At which share of Si replaced by Al does the lattice parameter b of Ni3IrSi4 (Pm) reach 3.0516 Å, within 0.0200 Å? We answer this with PET-OMat-S calculations in UPET. The settings available for the runs are 0, 6.25, 12.5 and 25 %, and no others.

First setting: 6.25 %. Result: 3.3496 Å.

That is too high. One run does not show which way to go, so a second run follows at 25 %. It gives 3.0455 Å.

That result is close enough to the target of 3.0516 Å, and we stop after two runs.